### Searching among crystals of space group Pm that contain platinum for a target Debye temperature

Using EAM in LAMMPS 22 Jul 2025, we calculate the Debye temperature of 13 crystals of space group Pm that contain platinum one at a time until one comes to 277.2 K, within 4.0 K. From earlier calculations, the candidates have these values of volume per atom:

| candidate | volume per atom (Å³) |
|---|---|
| Fe7Ni3Pt4 | 11.952 |
| Fe2Ni5Pd4Pt | 12.719 |
| CoNi2PdPt | 12.546 |
| Fe4CoNi4Pt | 11.393 |
| Fe3Co3Ni3PdPt2 | 11.873 |
| Cu3AgPt2 | 13.524 |
| FeNi2Pt | 11.576 |
| Fe3CoNi6Pt2 | 11.385 |
| Fe6Co2Ni3Pt | 11.448 |
| Fe9CoPdPt | 11.778 |
| Fe2Ni8PdPt | 11.531 |
| Fe3Co3Ni3Pd2Pt | 12.097 |
| Fe3Co3Ni5Pt | 11.284 |

Earlier results for crystals of space group Pm that contain platinum show that those with a larger volume per atom mostly have a lower Debye temperature. This guides the choice of the next candidate.

1. Our first choice is Fe4CoNi4Pt. Its Debye temperature is 335.6 K.
2. To bring the value down, we pick Fe3Co3Ni3Pd2Pt, whose volume per atom of 12.097 Å³ is larger. This yields 320.1 K.
3. That is too high, so next we take a crystal with a larger volume per atom: Fe2Ni5Pd4Pt, whose volume per atom is 12.719 Å³. It gives 298.6 K.
4. From a straight line through the last two results, the target should lie at a volume per atom of about 13.338 Å³. Among the remaining crystals, Cu3AgPt2 is closest with 13.524 Å³. Its result is 247.0 K.

There is no match, then. According to both the search rule and the results in hand, the crystal we want ought to have a volume per atom somewhere between 12.719 Å³ and 13.524 Å³. None of the untried candidates lies between those values. Of everything computed, Fe2Ni5Pd4Pt came closest, at 298.6 K.